What we set out to find was the pressure that brought the volume per atom of AgBiO2 (P4mm) to 13.794 Å³ within 0.060 Å³, using PBEsol calculations in GPAW. Only the settings 0, 1.5, 3, 4.5 and 6 GPa are admissible for the calculations.

We opened with a run at 0 GPa. It returned 14.964 Å³.

Since pressure lowers the volume per atom, and our value was too high, we went to 1.5 GPa next. It came out at 14.573 Å³.

We drew a straight line through the last two points, which hit the target near 4.5 GPa. We ran at 4.5 GPa, the closest setting we had, and got 13.997 Å³.

Joining the last two results with a straight line pointed to about 5.6 GPa for the target. The run at 6 GPa, the nearest available setting, gave 13.769 Å³.

So we had hit the target within the tolerance and stopped.